### Which strain along [1-100] under uniaxial stress gives SiC (P3m1) the volume per atom we want?

For SiC (P3m1), which strain along [1-100] under uniaxial stress gives a volume per atom of 10.86 Å³, within 0.01 Å³? I find out by running PET-OMAD-S calculations in UPET 0.3.1. Keep in mind that the calculations cover just -2, -1, 0, +1 and +2 %. Values in between were not computed.

At 0 %, the first result is 10.71 Å³. With the value too low, I look at what we know: stretching a crystal usually gives it more volume. This points me to +2 %, and that run gives 10.87 Å³. That is close enough to 10.86 Å³, and the search ends.